### Screening crystals that contain aluminium by their band gap

We have 15 crystals that contain aluminium. We want one with a band gap of 0.8 eV, give or take 0.1 eV. Each candidate is calculated separately with PW91 in Quantum ESPRESSO. The structures used here were not relaxed with the same method. They were relaxed beforehand with PBEsol. Before starting, look at the mean atomic mass. The table gives it for all candidates.

```
candidate	structure	mean atomic mass (u)
AlBiO3	R3c	56.8
Al2Ni2CuRu	P-4m2	56.0
AlInSbN	P3m1	69.4
Al4SbAsP2	Pmm2	45.8
TaAl2	I4/mmm	78.3
Ti3Ta3Al2C4	P-3m1	65.7
ScAlN2	C2/m	25.0
Al5As3P2	Imm2	42.2
ScAlInN3	P3m1	38.1
LaAlAsP	Pmm2	67.9
AlAs	Pa-3	51.0
AlGaInAs3	Cm	72.7
TiAlCoCu	P4mm	49.3
AlB2AsP2	I-4m2	30.9
AlGa2N3	P3m1	34.7
```

The mean atomic mass is a good guide here. For crystals that contain aluminium, earlier results show that a higher mean atomic mass mostly means a smaller band gap. We choose candidates with this in mind. Let us begin with Al5As3P2. Its band gap is 1.4 eV. The value lies above the target. The next candidate should have a higher mean atomic mass. AlAs has 51.0 u, and it gives 0.4 eV. A linear estimate from the last two results places the target near a mean atomic mass of 47.5 u. The closest remaining candidate is Al4SbAsP2, at 45.8 u, giving 0.5 eV. After three runs, the search has not found the crystal it was looking for. The search rule and the results so far both point to a mean atomic mass between 42.2 u and 45.8 u. We checked the remaining candidates against this range. None of them falls inside it. For comparison, the closest result was 0.5 eV, for Al4SbAsP2.